Crystals of space group R-3m: selection by volume per atom

Calculations with PET-OMat-S in UPET, made for one candidate at a time, are used to identify which of 13 crystals of space group R-3m has a volume per atom of 24.7 Å³, within 0.8 Å³.

Known values of the mean atomic mass for all candidates appear in the table below.

| candidate | mean atomic mass (u) |
|---|---|
| NaYbTe2 | 112.81 |
| Zr3Si3N8 | 33.57 |
| Li3Al2 | 14.96 |
| AgAuBr2 | 116.16 |
| MnFe4Ni2 | 56.53 |
| In2CN | 63.91 |
| TaNbC2 | 74.47 |
| SrHfSb2 | 127.41 |
| HfTiC2 | 62.59 |
| Mg6BiAs3 | 57.96 |
| Cs4CdNi3F12 | 52.41 |
| CoNiTe2 | 93.21 |
| GaCd6Bi | 119.15 |

Guided by earlier results for crystals of space group R-3m, in which a higher mean atomic mass mostly came with a larger volume per atom, the search picks its candidates accordingly.

For the first candidate, Cs4CdNi3F12, the volume per atom comes out as 17.5 Å³. Too low a result leads to TaNbC2, a candidate with a higher mean atomic mass (74.47 u). The calculation gives 11.3 Å³. Contrary to the rule of thumb, TaNbC2 gives a value further from the target, which shows that the mean atomic mass is not the only factor. Further candidates are calculated. Because the last result is too low, GaCd6Bi is chosen next for its higher mean atomic mass, 119.15 u. It yields 25.1 Å³. Since its value falls within the tolerance, this crystal is the one sought.